# Worked exercise: finding the pressure that gives MgH2O2 (P-3m1) a chosen Young's modulus

The Young's modulus of MgH2O2 (P-3m1) depends on the pressure. We look for the pressure at which it equals 113 GPa, within 2 GPa. All runs use PBE+D3(BJ) in Quantum ESPRESSO. Runs are possible only at the settings 0, 1.5, 3 and 6 GPa.

At 3 GPa, the calculation gives 125 GPa. This is too high. One run alone does not tell us which way to go, so we try 1.5 GPa. It gives 114 GPa. This is within the tolerance. The search ends here.